The question is at which biaxial strain in the (010) plane the volume per atom of TiO2 (P2_1/c) reaches 9.396 Å³, within 0.009 Å³. I answer it with PBEsol calculations in GPAW. For this check, calculations are possible at -1.5, -1, -0.5 and 0 % only, and I cannot add intermediate settings.

The first run, at 0 %, gives 9.579 Å³. Status: the value is too high. From physics, stretching a crystal usually gives it more volume. I therefore ran -1 % next, which returned 9.456 Å³. The straight line through the last two results meets the target at about -1.49 %. At -1.5 %, the closest setting, the result is 9.397 Å³. The result is within tolerance of the target, so no further runs are needed. Total: three runs.

The table below lists every run described above, in the order I made them.

| strain (%) | volume per atom (Å³) |
|---|---|
| 0 | 9.579 |
| -1 | 9.456 |
| -1.5 | 9.397 |